At which share of Cl replaced by Br would the band gap of MnCdCl4 (single layer) come to 1.571 eV, within 0.020 eV? We answered this with PBEsol runs in VASP. The search was limited to the settings for which runs were possible, namely 0, 25, 50, 75 and 100 %.

The search began at 50 %, with a result of 1.798 eV. As the value was too high and the direction unclear, we made a second run at 100 %. The result was 1.571 eV. That result lay close enough to the target of 1.571 eV, so no further runs were made.